A band gap of 2.75 eV, within 0.10 eV, is sought among 11 crystals that contain tin. For this purpose, the candidates are calculated individually with the unnamed code at the r2SCAN+rVV10 level. The candidates are listed below together with their formation energy, taken from earlier calculations.

| candidate | structure | formation energy (eV/atom) |
|---|---|---|
| MgSnSe2 | P4/nmm | −0.681 |
| PtSnSe2S2 | C2/m | −0.481 |
| HfVSn2O8 | Immm | −2.554 |
| Sr2NbSnO6 | P4/mmm | −2.808 |
| Cd2Sn2PbS5 | I4/mmm | −0.639 |
| ZrHfSn2O8 | Pmmm | −2.856 |
| SnBiSbTe4 | R3m | −0.224 |
| SnBiBr | P3m1 | −0.221 |
| GeSnF4 | P2_1 | −2.326 |
| InNi4Sn2Sb | I4/mmm | 0.142 |
| Si3GeSn4O16 | Immm | −2.206 |

The choice of the next candidate was guided by earlier results for crystals that contain tin, according to which the band gap mostly falls as the formation energy rises. The search is started with PtSnSe2S2, which gives 0.55 eV. This result is too low, so a crystal with a lower formation energy is taken next: GeSnF4, with a formation energy of −2.326 eV/atom. It gives 3.98 eV. This result is too high, so a crystal with a higher formation energy is taken next: MgSnSe2, with a formation energy of −0.681 eV/atom. It gives 0.49 eV. A crystal with a lower formation energy is required because the result lies below the target. Si3GeSn4O16, with a formation energy of −2.206 eV/atom, is calculated next and gives 2.70 eV. As this value lies within the tolerance of the target, the search among the crystals was concluded with this candidate.